The task is to bring the minimum direct gap of ZrHfO4 (Cmmm) to 3.84 eV, within 0.01 eV, by changing the pressure. Each run is an LDA calculation in Quantum ESPRESSO. The available settings are 0, 4, 8 and 12 GPa. Runs at any other setting are not possible.

The first setting is 0 GPa. It gives 3.66 eV. The first run already sat at an end of the range and came out too low. So the search can only move in one direction. We try 4 GPa next. It gives 3.72 eV. We draw a straight line through the last two results. It meets the target near 12.0 GPa. We run at 12 GPa, the closest setting, and get 3.84 eV. It is within the tolerance. So three runs were enough to reach the target.